**Targeting a specified density in Sr2ZrHfO6 (P4/mmm) through control of pressure**

This search seeks the pressure for which Sr2ZrHfO6 (P4/mmm) has a density of 6.53 g/cm³, with a tolerance of 0.03 g/cm³. Each run is an r2SCAN calculation performed in VASP 6.6.1. Calculations are available only at the following settings: 0, 4, 8 and 16 GPa.

A first calculation is made at 0 GPa and returns 6.38 g/cm³. The result up to this point is too low. Given that pressure raises the density, the setting 8 GPa is examined next. It gives 6.66 g/cm³.

A linear estimate from the last two runs places the target near 4.3 GPa. The closest setting available is 4 GPa, which yields 6.53 g/cm³. The result lies within the tolerance, so the search is concluded.